Question: which of the 12 crystals with the fluorite structure has a minimum optical phonon frequency of 54.99 cm⁻¹, within 10.00 cm⁻¹? The minimum optical phonon frequency is calculated with MACE-MPA-0 in MACE 0.3.16, one candidate at a time. The mean nearest-neighbour distance of each candidate is known from earlier calculations:

```
candidate,mean nearest-neighbour distance (Å)
VO2,2.08
BaF2,2.73
NiCu2,2.39
TiCl2,2.69
ZrSe2,2.85
ZrS2,2.71
SnO2,2.21
ZrO2,2.23
CoMo2,2.47
HgSn2,3.07
NbH2,1.97
CaF2,2.40
```

The choice is guided by earlier results for crystals with the fluorite structure, in which those with a larger mean nearest-neighbour distance mostly have a lower minimum optical phonon frequency.

First candidate: TiCl2, with a minimum optical phonon frequency of 82.28 cm⁻¹. The result exceeds the target. Next: BaF2, whose mean nearest-neighbour distance is larger (2.73 Å). Result: 162.91 cm⁻¹. The result for BaF2 moved away from the target, against the rule of thumb. So mean nearest-neighbour distance is not all that counts. The search continues. Since the last result is too high, the next candidate has a larger mean nearest-neighbour distance: ZrSe2, at 2.85 Å, giving 130.39 cm⁻¹. Above the target, so the choice moves to a larger mean nearest-neighbour distance. HgSn2 (3.07 Å) gives 56.84 cm⁻¹. This crystal is the one sought, and the search ends.